## Matching a wanted elastic constant C12 within crystals that contain silicon

Which of 12 crystals that contain silicon has an elastic constant C12 of 44.10 GPa, within 6.00 GPa? Candidates are calculated one at a time, using r2SCAN+D3(BJ) in the unnamed plane-wave code. Each candidate has a mean nearest-neighbour distance from earlier calculations. These are listed below.

```
candidate          mean nearest-neighbour distance (Å)
ScSiSe3 (P-31m)                                 2.3656
SiS2 (CdI2 type)                                2.3007
MoSiSn (P3_212)                                 2.7153
Mg2HfSiO6 (R3)                                  1.8709
SiO2 (CdI2 type)                                1.7851
ScSiS3 (P-31m)                                  2.2340
TiCd2SiO6 (Fm-3m)                               1.9496
Ba2TiSiO6 (Fm-3m)                               2.0482
SiS2 (P4_2/nmc)                                 2.1469
Mg2TiSiO6 (R3)                                  1.8482
SiSe2 (CdI2 type)                               2.4601
ScSiTe3 (P-31m)                                 2.5543
```

The choice is guided by earlier results for crystals that contain silicon. There, a larger mean nearest-neighbour distance usually means a lower elastic constant C12.

The search starts with TiCd2SiO6. The result is 171.50 GPa.

The result exceeds the target. So the search moves to a larger mean nearest-neighbour distance, picking ScSiTe3 (2.5543 Å). The result is 18.18 GPa.

By a linear estimate, the target lies near a mean nearest-neighbour distance of 2.4521 Å. The next candidate is SiSe2 (2.4601 Å), the closest left. It gives 39.08 GPa.

This is the crystal that was looked for. The search took three runs.